# Which biaxial strain in the (0001) plane gives BN (P6_3/mmc) the mean nearest-neighbour distance we want?

In this exercise, we look for the biaxial strain in the (0001) plane at which BN (P6_3/mmc) has a mean nearest-neighbour distance of 1.465 Å, to within 0.002 Å. The calculations use rev-vdW-DF2 in VASP. In this exercise, calculations are limited to -1, 0, +1 and +2 %.

The calculation at 0 % comes out at 1.449 Å. At this point the result is too low, and stretching a crystal usually moves its atoms apart. The search therefore continues with +2 %, which yields 1.478 Å. A linear estimate based on the last two runs points to about +1.1 %. We take the nearest available setting, +1 %, which gives 1.464 Å. The result is within the tolerance, and the search is finished after three runs.